A target band gap among crystals of space group Pmmn

Here we have 10 crystals of space group Pmmn, and we want the one whose band gap is 6.0 eV, give or take 0.1 eV. The band gap of each candidate gets calculated with HSE06 in VASP 6.6.1, one after the other. One thing to keep in mind is that the structures were relaxed beforehand with a different method, r2SCAN.

The table gives the mean atomic mass for all the candidates, known beforehand.

| candidate | mean atomic mass (u) |
|---|---|
| CaMgO2 | 24.10 |
| Cd2SeS | 83.96 |
| NaV2O5 | 25.61 |
| Ag3Sn | 110.58 |
| K3AuGe4 | 75.60 |
| Hg2SeS | 128.05 |
| HfTiO4 | 48.39 |
| MgHgO2 | 64.22 |
| ScGaN2 | 35.67 |
| Cu3Sn | 77.34 |

So for crystals of space group Pmmn, earlier results say the mean atomic mass and the band gap mostly move in opposite directions. A higher mean atomic mass tends to mean a smaller band gap, and we pick on that basis.

We start with MgHgO2, whose band gap comes out as 0.7 eV. This undershoots. The search turns to CaMgO2, whose mean atomic mass is lower at 24.10 u. The result is 5.9 eV. That matches 6.0 eV, so the search ends here after two runs.